Which of the crystals that contain tin reaches a wanted formation energy

Which of 13 crystals that contain tin has a formation energy of −2.11 eV/atom, within 0.10 eV/atom? I calculate the formation energy with r2SCAN+rVV10 in the unnamed plane-wave code, one candidate at a time. The mean atomic mass of each candidate is already known and is listed below.

| candidate | structure | mean atomic mass (u) |
|---|---|---|
| Hf2SiSnO8 | Cmm2 | 52.65 |
| SnPbF4 | P4/nmm | 66.98 |
| CaSn2PbO6 | P4/mmm | 58.07 |
| TiNb2SnSe4S4 | C2/m | 66.38 |
| NbSnPbC | R3m | 107.71 |
| Cd4SiGeSn2O12 | R-3 | 48.99 |
| GeSnSe2 | P4mm | 87.32 |
| Re2Sn2Te7Se | P3m1 | 131.83 |
| Ni7Cu4PdSn4 | Pmmm | 77.89 |
| SnC | WC type | 65.36 |
| SiGeSn2O8 | P2 | 38.84 |
| SnPb3Se4 | C2/m | 132.02 |
| CuSn3O4 | Pmm2 | 60.46 |

My choice was guided by earlier results for crystals that contain tin. In these, a higher mean atomic mass mostly comes with a higher formation energy.

My first calculation is for Cd4SiGeSn2O12 and gives −1.80 eV/atom. The result is too high. I move to a lower mean atomic mass and try SiGeSn2O8 (38.84 u), which gives −2.14 eV/atom. This crystal meets the target of −2.11 eV/atom, which ends the search.